Here the aim is to adjust the pressure until the density of TaAl3 (I4/mmm) comes within 0.020 g/cm³ of 7.407 g/cm³. Each run is a calculation with PET-MAD-S 1.6 in UPET 0.3.1. The available settings are limited to 0, 3, 6 and 9 GPa, and the answer must be sought among these.

We begin at 6 GPa and obtain 7.270 g/cm³. The current value is too low. From physics we expect the following: pressure raises the density. Following this, we continue with 9 GPa and obtain 7.408 g/cm³. This is within the tolerance of the target, so the search ends here after two runs.